Our aim is to find the biaxial strain in the (001) plane at which Rh (fcc) has a strain normal to the plane of 1.1 %, within 0.1 %. To this end we carry out a series of PBEsol calculations in the unnamed plane-wave code. Here the choice is limited: a run can be performed at -1.6, -0.8, +0.8 and +1.6 %, and at no other setting.

We begin at +1.6 %, where the calculation yields −1.4 %.

We know that a crystal that is stretched in a plane usually gets thinner across it. With the current value too low, this points us toward +0.8 %, and the run there gives −0.7 %.

A straight line through the last two runs reaches the target at about −1.26 %. The nearest available setting is −1.6 %, which gives 1.4 %.

We know now that the target lies between the values at −1.6 % and +0.8 %. A run at −0.8 %, in between, gives 0.7 %.

No available setting meets the target of 1.1 %. It lies between the results for −1.6 % and −0.8 %, which are neighbours, but both miss the tolerance. Of these, −1.6 % comes closest with 1.4 %, and linear interpolation places the target at about −1.26 %.